We want the pressure at which TaSbCl (P3m1) has a Fermi velocity of 5.37 ×10⁵ m/s, within 0.01 ×10⁵ m/s. To find it, runs are made with PBE+D3(BJ) in VASP. Calculations can be run only at the following settings: 0, 2, 4, 6 and 8 GPa.

The search starts at 0 GPa. The result there is 5.30 ×10⁵ m/s.

With the first run already at an end of the range and its value too low, there was just one direction left to go. Moving that way to 2 GPa gave 5.37 ×10⁵ m/s.

That is close enough to the target to count, and the search ends here.